**Share of V replaced by Zr required for a target mean nearest-neighbour distance in V (bcc)**

This search looks for the share of V replaced by Zr that gives V (bcc) a mean nearest-neighbour distance of 3.0909 Å, with a tolerance of 0.0300 Å. All runs use SevenNet-0 in SevenNet. Runs are available only at 0, 25, 50, 75 and 100 %.

The run at 75 % comes first and gives 2.9943 Å. Too low, but the direction is not yet known, so the next run is at 100 %. It gives 3.1060 Å. This lies within the tolerance of the target, so the search ends. Interpolating between the runs places exactly 3.0909 Å at about 96.6 %.